We search for the pressure that brings the band gap of BaO (rock salt) to 1.65 eV. The tolerance is 0.02 eV. All runs use PBEsol in the unnamed plane-wave code. We can run at 0, 2, 4 and 8 GPa. No other settings are possible.

A run at 0 GPa comes first. It gives 1.84 eV.

The first run at an extreme setting gave a value that was too high. This leaves settings on one side only. We therefore try 4 GPa. The result is 1.65 eV.

The result lies within the tolerance. No further runs are needed.